The biaxial strain in the (0001) plane at which the density of GaInSeS (P3m1) reaches 4.72 g/cm³, within 0.01 g/cm³, is determined from calculations with PBE+D3(BJ) in the unnamed plane-wave code. The settings accessible to the calculations are restricted to 0, +1.2, +2.4 and +3.6 %.

Starting at 0 %, the calculation yields 4.87 g/cm³. The last value was found to be too high. This points to the side of +1.2 %, because stretching a crystal usually lowers its density, and a value of 4.79 g/cm³ was obtained with that setting.

A straight line through the last two results reaches the target at about +2.3 %. The nearest available setting, +2.4 %, gives 4.72 g/cm³. This is within the tolerance of the target, 4.72 g/cm³, and the search was ended after three runs.